Using mBJ in VASP, we went through 9 crystals that contain gallium one candidate at a time, looking for one with a minimum direct gap of 3.8 eV, within 0.2 eV. We used structures that had previously been relaxed with PBEsol.

Below, the candidates are listed together with their known mean atomic mass.

```
candidate           mean atomic mass (u)
Ga2O3 (R-3c)                       37.49
AlGa3In2As6 (Cm)                   76.28
ZnGa6SiN8 (P-42m)                  38.99
Al2Ga2Bi2O9 (Pbam)                 50.36
ScAlGa2N4 (P-42m)                  33.43
GaInP2 (R3m)                       61.62
GaPO4 (C222_1)                     27.45
AlGa2N3 (P6_3mc)                   34.74
ScGaSi2O7 (C2)                     25.71
```

Earlier results for crystals that contain gallium show that those with a higher mean atomic mass mostly have a smaller minimum direct gap, and we use this to guide the choice among them.

The first candidate is Ga2O3, with a minimum direct gap of 5.1 eV. Since the value is too high, the next candidate should have a higher mean atomic mass. We chose Al2Ga2Bi2O9, with 50.36 u, and found 3.9 eV. This is within the tolerance of the target value, so this crystal is the one we were looking for, found after two runs.